At which biaxial strain in the (0001) plane does the phonon-limited hole mobility at 300 K of GaBAsN (P-6m2) come to 760.9 cm²/(V s), within 4.0 cm²/(V s)? Calculations with r2SCAN+D3(BJ), performed in VASP 6.6.1, are used to answer this. The mobility also draws on other calculations: HSE06 bands from VASP, and GGA electron–phonon couplings from Quantum ESPRESSO. Only the following settings can be evaluated: -0.5, 0, +0.5 and +1 %.

An initial run is made at −0.5 % and gives 688.1 cm²/(V s). The first run, at the extreme setting, fell short of the target. The search is thus confined to one side, and the next run, at +0.5 %, gives 743.6 cm²/(V s). Drawing a straight line through the two most recent results gives an estimate of about +0.81 %. At +1 %, the nearest setting available, the value is 760.7 cm²/(V s). The result is close enough to the target, and the search stops after three runs.